**Screening of crystals of the 2H-MoS2 type for a target shortest interatomic distance**

Among 13 crystals of the 2H-MoS2 type, a crystal with a shortest interatomic distance of 2.357 Å within 0.030 Å is sought. The shortest interatomic distance is calculated for one candidate at a time, with PBEsol in the unnamed code.

The table below lists the known mean atomic mass of each candidate.

| candidate | mean atomic mass (u) |
|---|---|
| PtSe2 | 117.67 |
| SnS2 | 60.94 |
| HgI2 | 151.46 |
| SiS2 | 30.74 |
| MoS2 | 53.36 |
| WSe2 | 113.93 |
| WS2 | 82.65 |
| SnSe2 | 92.22 |
| GeS2 | 45.58 |
| MoSe2 | 84.63 |
| PbI2 | 153.67 |
| SiSe2 | 62.01 |
| MoTe2 | 117.05 |

Earlier results for crystals of the 2H-MoS2 type show that those with a higher mean atomic mass mostly have a larger shortest interatomic distance. For crystals of the 2H-MoS2 type, this is used to guide the choice. A value of 2.511 Å is calculated for the first candidate, WSe2. With the result too high, MoSe2 is calculated next, as its mean atomic mass of 84.63 u is lower. The value obtained is 2.503 Å. A lower mean atomic mass is sought because the last value is too high. The candidate SnS2 (60.94 u) is taken and gives 2.610 Å. The result for SnS2 moved away from the target, against the rule of thumb, so the mean atomic mass is not all that counts. The search is continued. As the last value lies above the target, GeS2, with a lower mean atomic mass of 45.58 u, follows. It yields 2.478 Å. From a straight line through the two most recent points, a mean atomic mass of about 31.50 u is expected to meet the target. Among those left, SiS2 (30.74 u) is nearest, and its result is 2.341 Å. The target of 2.357 Å is met, so this is the crystal that was looked for.